Which of these 11 crystals of space group Cmmm has a Fermi velocity of 5.684 ×10⁵ m/s, give or take 0.100 ×10⁵ m/s? One candidate at a time, TPSS calculations in VASP answer that. Structures came from an earlier relaxation with PBEsol. For all candidates, the mean atomic mass is known beforehand:

```
candidate  mean atomic mass (u)
Fe2CoCu                    58.5
CrW                       117.9
Fe2CoPt                    91.4
Ti2SiO                     35.0
Fe2CoPd                    69.3
MnAu3                     161.5
Ti2SnO                     57.6
MnCu3                      61.4
WMo                       139.9
Ti2GeO                     46.1
Fe2CoNi                    57.3
```

Going by earlier results for crystals of space group Cmmm, those with a higher mean atomic mass mostly have a higher Fermi velocity. This guides which one to try.

First up is Fe2CoNi, which gives 3.022 ×10⁵ m/s. With the last result too low, CrW follows (mean atomic mass 117.9 u, which is higher), and it gives 5.638 ×10⁵ m/s. This crystal matches 5.684 ×10⁵ m/s within tolerance, which ends the search.